Using G0W0@PBE in VASP, candidates from 11 crystals that contain lead are calculated one after another to find a minimum direct gap of 7.07 eV, within 0.20 eV. Relaxation of the crystal structures had been done beforehand with r2SCAN. The following table gives the mean atomic mass of each candidate, which is already known.

```
candidate           mean atomic mass (u)
TaPb2BiO6 (R-3)                       90
CaPbF6 (Fm-3m)                        45
ZrTiPb2O6 (P4/mmm)                    65
PbTe (P6_3/mmc)                      167
CaHf2PbO6 (Amm2)                      70
CaZrPb2O6 (P4mm)                      64
SnPbSeS (R3m)                        109
PbTe (rock salt)                     167
ZrHfPb2O6 (Fm-3m)                     78
PbClF (P4/nmm)                        87
PbSe (rock salt)                     143
```

The choice draws on earlier results for crystals that contain lead: those with a higher mean atomic mass mostly show a smaller minimum direct gap. The search opens with ZrHfPb2O6, which gives 2.50 eV. The value lies below the target, so the search turns to a lower mean atomic mass and takes CaPbF6, at 45 u. This gives 7.01 eV. With this result, the crystal sought has been found.